The refractive index at 589 nm with excitons of CF4 (C2/c) as a function of the pressure

To find out at which pressure the refractive index at 589 nm with excitons of CF4 (C2/c) equals 1.405 to within 0.005, a series of HSE06+BSE calculations was run in VASP 6.6.1. The crystal structures used here had already been relaxed with HSE06+D3 before these calculations were carried out. Only the settings 0, 2, 4 and 8 GPa were available for the runs.

At 8 GPa, the first calculation gives 1.427.

Run one used an end setting and came out too high. That leaves settings on one side only. Next is 2 GPa, which gives 1.380.

A linear estimate from the last two runs puts the target near 5.2 GPa, so I chose the nearest available setting, 4 GPa, where the result is 1.402.

This is close enough to the target of 1.405, so the search ended after three runs.